Calculations with PBE, run in ABINIT, are used to find the share of In replaced by Al at which InN (wurtzite) has a mean nearest-neighbour distance of 1.936 Å to within 0.010 Å. Runs can be performed only at 0, 25, 50, 75 and 100 %.

A first run at 50 % yields 1.976 Å. Too high, but a single run cannot show which way to go. A second run at 25 % gives 2.041 Å. Drawing a straight line through the last two results gives about 65 %, so the next run is at 75 %, the nearest setting. It gives 1.934 Å. That meets the target of 1.936 Å within the tolerance, and the search stops after three runs.